This section seeks the biaxial strain in the (001) plane at which ZrN (rock salt) attains a mean nearest-neighbour distance of 2.23 Å, to within 0.01 Å, using PBEsol as implemented in Quantum ESPRESSO 7.5. Calculations are available only at -3, -2, -1 and 0 %, so the answer can be given only in terms of these settings.

At 0 %, the initial run produces 2.28 Å.

The value obtained so far is too high, and since stretching a crystal usually moves its atoms apart, the next run was placed at −1 %, which gave 2.25 Å.

From a straight line through the last two results, the target should be reached at about −1.7 %, and the run at the nearest available setting, −2 %, yields 2.23 Å.

No further calculation is required, as this result already lies within the tolerance.